The question is which of 12 crystals of space group R-3c has a mean nearest-neighbour distance of 1.9559 Å, within 0.0400 Å. The mean nearest-neighbour distance was calculated for one candidate at a time, with r2SCAN+rVV10 in VASP 6.6.1. For guidance, the table gives the known mean atomic mass of every candidate.

| candidate | mean atomic mass (u) |
|---|---|
| B2Se3 | 52 |
| CO2 | 15 |
| B2Te3 | 81 |
| Sc2O3 | 28 |
| LaGaO3 | 51 |
| CaCO3 | 20 |
| IrTe6Cl3 | 106 |
| Y2O3 | 45 |
| AlGaO3 | 29 |
| V2O3 | 30 |
| TaAgO3 | 67 |
| Cu5Mo | 69 |

The choice of the next candidate is guided by earlier results for crystals of space group R-3c, in which a higher mean atomic mass mostly coincided with a larger mean nearest-neighbour distance.

The calculation for Cu5Mo, the first candidate, gives 2.5452 Å.

That is too high, so the next candidate should have a lower mean atomic mass: V2O3, at 30 u. It gave 1.9675 Å.

This is the crystal in question, and the search ends after two runs.